### Searching among crystals of three elements for a target band gap

We have 10 crystals of three elements and want one with a band gap of 2.81 eV, give or take 0.09 eV. The band gap is calculated with PBEsol, using VASP, for one crystal at a time.

The following table gives the mean nearest-neighbour distance for each candidate, as obtained in earlier calculations.

<table>
<tr><th>candidate</th><th>mean nearest-neighbour distance (Å)</th></tr>
<tr><td>In2HgS4 (spinel)</td><td>2.56</td></tr>
<tr><td>GaBN2 (R3m)</td><td>1.65</td></tr>
<tr><td>Al2CoNi (Pmma)</td><td>2.45</td></tr>
<tr><td>TaNbAs2 (Pm)</td><td>2.51</td></tr>
<tr><td>Ni2Ir3Ru (P3m1)</td><td>2.55</td></tr>
<tr><td>TaW2Si3 (Cm)</td><td>2.53</td></tr>
<tr><td>K2PdC2 (P-3m1)</td><td>2.10</td></tr>
<tr><td>Al4CuRh (Cmmm)</td><td>2.52</td></tr>
<tr><td>Rb2FeO4 (Cmcm)</td><td>2.00</td></tr>
<tr><td>SiGe3O8 (Pmmm)</td><td>1.85</td></tr>
</table>

We can use what is known about crystals of three elements. In earlier results, those with a larger mean nearest-neighbour distance mostly had a smaller band gap, and we choose the next candidate accordingly.

The search starts at TaNbAs2, and the band gap we obtain is 0.00 eV. That is too low, so we turn to a crystal with a smaller mean nearest-neighbour distance: GaBN2, with 1.65 Å. It gives 2.76 eV. This result agrees with 2.81 eV within the tolerance, and the search ends with this crystal after two runs.